Solution: choosing the strain along [100] under uniaxial stress that gives Ti2CN (Pmmn) its wanted volume per atom

The task is to find the strain along [100] under uniaxial stress at which Ti2CN (Pmmn) has a volume per atom of 9.49 Å³, within 0.01 Å³. The runs use GFN1-xTB in tblite. Only the following settings are available: -0.8, 0, +0.8 and +1.6 %.

Run one is made at 0 % and gives 9.52 Å³. Next step: −0.8 %, chosen because the value is too high and stretching a crystal usually gives it more volume. This run gives 9.49 Å³. This is within the tolerance, so the search ends here.